### Which of the crystals that contain gold meets a Fermi velocity target

Target Fermi velocity 2.1 ×10⁵ m/s, tolerance 0.4 ×10⁵ m/s, among 12 crystals that contain gold. Calculations one candidate at a time, rev-vdW-DF2 in VASP. The mean atomic mass is already known for each candidate:

| candidate | structure | mean atomic mass (u) |
|---|---|---|
| InAg2Au | P4/mmm | 132 |
| Nb3Au | Cmmm | 119 |
| NbAu2 | P6/mmm | 162 |
| GaAuO2 | R3m | 75 |
| InNiAu2 | Pmmm | 142 |
| TlAuAsCl | P3m1 | 128 |
| InCu2Au | P4/mmm | 110 |
| Au2ICl | Amm2 | 139 |
| AuBBrN | P3m1 | 75 |
| AuBIN | P3m1 | 87 |
| AuS2 | Fmmm | 87 |
| GaAuIN | R3m | 102 |

The choice of candidate relies on earlier results for crystals that contain gold, in which a higher mean atomic mass mostly came with a higher Fermi velocity.

Run 1: Au2ICl. Result 4.8 ×10⁵ m/s.

A lower mean atomic mass should lower the result. Candidate Nb3Au (119 u) gives 4.5 ×10⁵ m/s.

Since the value is above the target, GaAuIN follows, with its lower mean atomic mass of 102 u. It gives 6.1 ×10⁵ m/s.

GaAuIN does not follow the rule of thumb: its result is further from the target. Other factors besides the mean atomic mass play a part. A lower mean atomic mass should lower the result. Candidate GaAuO2 (75 u) gives 1.3 ×10⁵ m/s.

Since the value is below the target, AuBIN follows, with its higher mean atomic mass of 87 u. It gives 2.3 ×10⁵ m/s.

This crystal is the one sought. Search complete.